Tuning the volume per atom of La2MoSbSe2 (P-4m2) by pressure

At which pressure does the volume per atom of La2MoSbSe2 (P-4m2) reach 26.18 Å³, within 0.05 Å³? I answer this question with calculations using PBE in Quantum ESPRESSO. Calculations are available only at the following settings: 0, 1, 2 and 3 GPa.

The run at 0 GPa, with which I began, gives 26.61 Å³. The value so far is too high. Since pressure lowers the volume per atom, I move to 1 GPa, which gives 26.21 Å³. The result falls within the tolerance, and two runs were enough to reach it.